## Determination of the pressure at which NiPdPt2Ge4 (Pm) reaches a specified lattice parameter c

This entry records the search for the pressure at which the lattice parameter c of NiPdPt2Ge4 (Pm) reaches 6.15 Å, within 0.01 Å. Each run is a PBE calculation performed in GPAW. Calculations are available only at the following settings: 0, 1.5, 3, 4.5 and 6 GPa.

The first run, at 3 GPa, gives 6.11 Å.

So far the result is too low. It is known that pressure usually shortens the lattice parameters. The search therefore moves to 0 GPa, which yields 6.16 Å.

With this result inside the tolerance, the search is complete after two runs.

By interpolation between the results, the setting for exactly 6.15 Å is estimated at about 0.60 GPa.